I sought the strain along [100] under uniaxial stress at which the volume per atom of Fe3NiP4 (Pm) comes to 11.93 Å³ with a tolerance of 0.02 Å³, running optB88-vdW calculations in CP2K at several settings. Calculations are available only at the following settings: -1.5, 0, +1.5 and +3 %.

The run at 0 %, with which I began, gives 11.78 Å³. It is known that stretching a crystal usually gives it more volume. With the current value too low, this points me towards +3 %, where the result is 11.96 Å³. The results at 0 % and +3 % fall on either side of the target. A run at +1.5 %, between them, gives 11.87 Å³. Since the results for +1.5 % and +3 % enclose the target of 11.93 Å³ and no setting lies between these two, the search cannot go further, although neither result is within the tolerance. A linear estimate puts the target at about +2.5 %. The best available setting is +3 %, with 11.96 Å³.